For RuSn2 (I4/mcm), the question is which pressure brings the lattice parameter a to 6.23 Å within 0.01 Å. Calculations with PET-MAD-S 1.6 in UPET were used to find out. Because the available runs cover just 0, 5, 10, 15 and 20 GPa, the question can only be answered to the resolution of these settings.

Starting at 0 GPa gives a value of 6.36 Å. It is known that pressure usually shortens the lattice parameters. As the result up to this point was too high, this pointed towards 10 GPa, which gave 6.23 Å. This is within the tolerance, so the search ended here.